Goal: pick, from 13 crystals that contain scandium, a crystal with a maximum zone-centre phonon frequency without LO shift of 704.9 cm⁻¹ within 10.0 cm⁻¹. The maximum zone-centre phonon frequency without LO shift comes from SevenNet-l3i5 runs in SevenNet, one candidate at a time. The following table gives the volume per atom of the candidates, taken from earlier calculations.

```
candidate   structure  volume per atom (Å³)
ScNbSiGe       Pmc2_1                17.190
BaSc4Si3       P4/mmm                24.217
ScAl2GaN4       P-42m                11.889
Sc3InN          Pm-3m                17.925
YSc2InN4       I4/mmm                12.835
Sc2CoMoO6        C2/m                12.363
ScGaBi2O6          R3                13.187
Sc2InAs2P       P-6m2                26.395
YScAlN3          P3m1                11.571
CaSc2NbO6         R32                12.749
Sc2MnFeSi2      P-4m2                16.046
Y2Sc3BN6         P3m1                11.611
ScFeBi2O6          R3                13.447
```

The choice draws on earlier results for crystals that contain scandium: where the volume per atom is larger, the maximum zone-centre phonon frequency without LO shift is mostly lower. The first candidate is Sc2InAs2P, with a maximum zone-centre phonon frequency without LO shift of 369.7 cm⁻¹. Below target. Next comes Sc2MnFeSi2, with a smaller volume per atom (16.046 Å³), and the result is 356.8 cm⁻¹. Contrary to the guiding rule, Sc2MnFeSi2 lands further from the target. The volume per atom does not decide the outcome alone, and we go on. To raise the value, we pick a crystal with a smaller volume per atom, YScAlN3 at 11.571 Å³. It gives 701.0 cm⁻¹. That result matches the target within the tolerance, and this crystal is the one the search looks for.